This section traces a search for the pressure at which the volume per atom of LaNi3Pb2 (P6/mmm) equals 19.344 Å³, within 0.050 Å³, based on PBE calculations performed in VASP. No settings other than 0, 1.5, 3 and 4.5 GPa were considered in the runs.

The search opens with a run at 0 GPa, which gives 20.311 Å³.

The current value is too high, and the physics offers a clear guide here: pressure lowers the volume per atom. Following this, the search turns to 1.5 GPa, where the value is 19.968 Å³.

The last two runs, joined by a straight line, point to roughly 4.2 GPa. At 4.5 GPa, the closest setting available, the value is 19.370 Å³.

With the result now inside the tolerance, the search ends. It required three runs in all.